To find a crystal among 9 crystals of space group Pm whose Young's modulus equals 174.58 GPa within 5.00 GPa, we calculated the Young's modulus candidate by candidate using PET-MAD-S 1.6 in UPET 0.3.1. For each candidate, the mean nearest-neighbour distance obtained in earlier calculations is given in the table below.

| candidate | mean nearest-neighbour distance (Å) |
|---|---|
| GaIn3SbP3 | 2.5076 |
| Si5Ge2SnC4 | 1.9705 |
| GaIn5Sb3As2P | 2.6266 |
| Cd4TeSe2S | 2.6250 |
| Al4Ga2In2As5N3 | 2.1350 |
| AlGaPN | 2.0400 |
| Cd4Te2SeS | 2.6516 |
| AlGaIn2SbAs3 | 2.5390 |
| Na8Tl2Br2ClF7 | 2.4281 |

Since earlier results for crystals of space group Pm show that a lower Young's modulus is mostly found where the mean nearest-neighbour distance is larger, the search was directed accordingly. The first candidate, Cd4TeSe2S, gives a Young's modulus of 37.11 GPa. This is below the target, so we turned to a crystal with a smaller mean nearest-neighbour distance, namely Si5Ge2SnC4 (1.9705 Å), which gives 171.09 GPa. This crystal is therefore the one sought, and the search ended after two runs.